In this exercise, the band gap of 9 crystals that contain phosphorus is calculated candidate by candidate with PBE in Quantum ESPRESSO 7.5, until one is found at 0.69 eV within 0.07 eV. It should be mentioned that the crystal structures had been relaxed with PBEsol before these values were calculated. Each candidate's mean atomic mass is known already, and the table below lists it.

| candidate | mean atomic mass (u) |
|---|---|
| PbPN3 (Amm2) | 56.04 |
| Nb6P5C (P2/m) | 60.36 |
| ScPb2PS6 (Fm-3m) | 68.27 |
| WP2 (Cmc2_1) | 81.93 |
| Ca3PCl3 (Pm-3m) | 36.79 |
| B2PN (R3m) | 16.65 |
| GaIn2P3 (Imm2) | 65.38 |
| Al5SbAs2P2 (I-4m2) | 46.85 |
| Si2As3PO14 (P1) | 26.79 |

For crystals that contain phosphorus, earlier results indicate that the band gap is mostly smaller where the mean atomic mass is higher. The choice of candidate is guided accordingly.

Starting with WP2, we obtain 0.00 eV. Since the value is too low, the next candidate should have a lower mean atomic mass. We choose GaIn2P3 (65.38 u), which gives 0.88 eV. Joining the last two results by a straight line, we expect the target at a mean atomic mass of roughly 68.95 u. Among the candidates left, ScPb2PS6 (68.27 u) is nearest, and its result is 0.00 eV. With these results in hand, the search ends without a match. Taken together with the rule that guided the search, the evidence places the wanted crystal's mean atomic mass between 65.38 u and 68.27 u, yet none of the untried candidates falls in that interval. The closest value found was that of GaIn2P3, at 0.88 eV.